**Finding the strain along [001] under uniaxial stress that gives SrCu2O2 (I4_1/amd) the transverse strain I want**

Which strain along [001] under uniaxial stress brings the transverse strain of SrCu2O2 (I4_1/amd) to -0.643 %, within 0.090 %, can be answered with r2SCAN calculations in the unnamed code, and that is what was done here. We can run the calculation at -2, -1, +1 and +2 % and at no other setting.

Starting at +1 %, the calculation yields -0.484 %. At this point the result is too high. We know that a crystal that is stretched in one direction usually shrinks across it, so the search moves to +2 %, and that run gives -0.933 %. Since +1 % and +2 % are neighbours and their results fall on either side of -0.643 %, there is no setting left between them to try. Neither is within the tolerance, so the best we can report is +1 % with -0.484 %, along with a linear estimate of about +1.4 % for where the target would be reached.